Calculations with r2SCAN in VASP are used to find the strain along [0001] under uniaxial stress at which the minimum optical phonon frequency of AlN (wurtzite) comes to 252.6 cm⁻¹, within 0.4 cm⁻¹. Runs are possible at -1.6, -0.8, 0, +0.8 and +1.6 %, and not at any setting in between.

The first run, at −1.6 %, gives 255.0 cm⁻¹. The search began at the edge of the available settings, where the result came out too high. This leaves one direction open, and the run with 0 % gives 250.4 cm⁻¹.

Following a straight line through the last two runs, the target lies near −0.77 %. The next run uses −0.8 %, the nearest setting, and gives 252.6 cm⁻¹. This is close enough to the target to fall within the tolerance, and the search finishes with three runs.